### Locating the strain along [0001] under uniaxial stress that yields the required transverse strain in MgSn3 (P6_3/mmc)

The transverse strain of MgSn3 (P6_3/mmc) is calculated at several values of strain along [0001] under uniaxial stress with PBE in the unnamed plane-wave code, until it reaches -0.191 % to within 0.020 %. Runs can be carried out at -1, -0.5, +0.5 and +1 %, and nowhere in between.

The initial calculation, at -1 %, returns 0.319 %.

At this stage the result is too high. It is known that a crystal that is stretched in one direction usually shrinks across it, so the search moved to -0.5 %, which gave 0.149 %.

A linear estimate from the last two runs puts the target at roughly +0.50 %. The closest setting available is +0.5 %, and it gives -0.128 %.

Continuing in the same direction, the next run at +1 % gives -0.243 %.

The search stops here with no setting inside the tolerance. Between the neighbouring settings +0.5 % and +1 % the result passes -0.191 %, and a straight line through the two results reaches it at roughly +0.77 %. The closest actual result is that of +1 %, -0.243 %.